### Which pressure brings BaSc2SnO6 (R32) to the wanted lattice parameter c

The question was at which pressure the lattice parameter c of BaSc2SnO6 (R32) reaches 14.21 Å, within 0.05 Å. I answered it with PBEsol calculations in VASP 6.6.1. Runs are possible at 0, 4, 8, 12 and 16 GPa and at no setting in between.

Starting at 0 GPa, the calculation gave 14.30 Å. With the current value too high, and given that pressure usually shortens the lattice parameters, the sensible next step was 4 GPa. It produced 14.07 Å. Neither of the adjacent settings 0 GPa and 4 GPa gets within the tolerance, although 14.21 Å lies between what they give. The best of them is 0 GPa, with 14.30 Å. By linear interpolation the target would be reached at about 1.6 GPa, which is not one of the available settings.